For MgSe (zinc blende), we search for the share of Mg replaced by Be that brings the density to 3.5 g/cm³. A result within 0.1 g/cm³ counts as a match. The method is PET-OMAD-S, and the program is UPET. Only the following settings are possible for the runs: 0, 25, 50, 75 and 100 %.

We start at 75 %. The result is 4.0 g/cm³. The result is too high. One run is not enough to show the direction. So we also run at 100 %, which gives 4.3 g/cm³. We draw a straight line through the last two results. It meets the target at about 33 %. So we run at 25 %, the closest available setting, and get 3.5 g/cm³. This is within the tolerance of the target, so the search ends.

The next table shows every run in the order it was done.

```
share replaced (%)  density (g/cm³)
75                              4.0
100                             4.3
25                              3.5
```